For ZrHfS4 (single layer), we search for the biaxial strain in its plane that gives a minimum direct gap of 1.42 eV within 0.02 eV. The calculations use PBEsol in Quantum ESPRESSO 7.5. Only the settings 0, +0.75, +1.5 and +3 % are open to calculation.

The first run, at 0 %, gives 1.09 eV.

A first result below the target at the outermost setting leaves only one direction open. The search therefore turns to +0.75 % and finds 1.18 eV.

A straight line through the last two runs reaches the target at about +2.75 %. The nearest available setting is +3 %, and it gives 1.41 eV.

The value falls within the tolerance, and the search concludes here.